At which pressure does the minimum direct gap of SeC2S2N2 (Pnma) come to 4.350 eV? The tolerance is 0.020 eV. Runs are done with evGW0@PBEsol in VASP 6.6.1. The input structures had been relaxed with r2SCAN+D3(BJ) first. Calculations can be done for 0, 0.5, 1 and 1.5 GPa and for no other settings.

Run 1, at 0 GPa: 4.585 eV. An extreme setting was used for the first run. The value it gave was too high. The search can only move one way from there. 1 GPa came next. It gave 4.336 eV.

This is within the tolerance. The search ends here. Exactly 4.350 eV corresponds to about 0.944 GPa, interpolated between runs.